For ZrTiO4 (P2/c), the biaxial strain in the (001) plane is to be found at which the band gap equals 2.970 eV to within 0.020 eV. The question is answered by calculations with PBEsol, using VASP. No settings other than -2.4, -1.2, 0, +1.2 and +2.4 % were considered in the calculations.

First, a run at 0 % is performed, giving 2.773 eV. As the value is too low and a single run gives no direction, a further run at -2.4 % is required. It gives 2.983 eV.

The target 2.970 eV is thereby reached within the tolerance, and no further runs were made. From an interpolation between the runs, exactly 2.970 eV is expected at about -2.25 %.